Calculations with PBE in the unnamed code are used to identify the biaxial strain in the (100) plane that brings the density of WMoN2 (Pmm2) to 12.61 g/cm³, within 0.02 g/cm³. Results can be obtained at -3, -2, -1 and 0 %, and at no other settings.

An initial calculation at 0 % yields 12.44 g/cm³.

The result so far is too low. The relation that stretching a crystal usually lowers its density determines the side on which the search continues, and the calculation at -2 % yields 12.76 g/cm³.

A straight line through the last two runs reaches the target at about -1.1 %. The nearest available setting is -1 %, which gives 12.60 g/cm³.

The target is thereby reached within the tolerance, and the search closes after three runs.